A search was made for the thickness of a film with (110) faces that brought the mean nearest-neighbour distance of Sr2ZnAsP (Cmc2_1) to 2.654 Å, within 0.004 Å, using calculations with r2SCAN in the unnamed code. No settings other than 4.1, 8.2, 12.2 and 16.3 Å could be used for the runs.

A first calculation was carried out at 4.1 Å and gave 2.577 Å. Because the opening run sat at an extreme of the range and its result fell short of the target, the search continued from the one side left open. Setting 8.2 Å was tried next and yielded 2.589 Å. The change was in the right direction but insufficient, so the setting was moved on to 12.2 Å, which gave 2.632 Å. Although the previous step moved towards the target, it fell short, and a run at 16.3 Å followed. The result was 2.654 Å. This value satisfied the tolerance set for the target, and the search finished after four runs in total.